Selecting among crystals that contain tellurium by elastic constant C13

One candidate at a time, Stillinger-Weber calculations in LAMMPS give the elastic constant C13 of 12 crystals that contain tellurium, until one reaches 45.7 GPa within 1.0 GPa.

Earlier calculations provide the mean nearest-neighbour distance for the candidates as follows.

```
candidate,structure,mean nearest-neighbour distance (Å)
ZnCdTe2,I-42d,2.69
Cd2Hg2Te3Se,P3m1,2.74
Zn3HgTe4,P6_3mc,2.66
Zn5Te4S,R3m,2.55
Hg2TeSe,P3m1,2.68
ZnCd3TeSe3,P3m1,2.58
Zn3TeS2,P3m1,2.40
Cd8TeSe4S3,R3m,2.58
Zn5Hg2TeS6,R3m,2.40
Zn4TeSe3,P3m1,2.48
Hg8Te2Se3S3,P3m1,2.60
Zn3Te2Se,I-4m2,2.56
```

In crystals that contain tellurium, the elastic constant C13 is mostly lower when the mean nearest-neighbour distance is larger, as earlier results show. The search uses this trend to pick candidates.

The first candidate is Cd2Hg2Te3Se, with an elastic constant C13 of 29.9 GPa. The result lies below the target. Next is Hg8Te2Se3S3, whose mean nearest-neighbour distance of 2.60 Å is smaller, and the calculation gives 39.3 GPa. From the last two results, a linear estimate puts the target at about 2.50 Å in mean nearest-neighbour distance. Among those left, Zn4TeSe3 is nearest at 2.48 Å, and its result is 45.6 GPa. The value meets the target 45.7 GPa within the tolerance, so this crystal is the result of the search.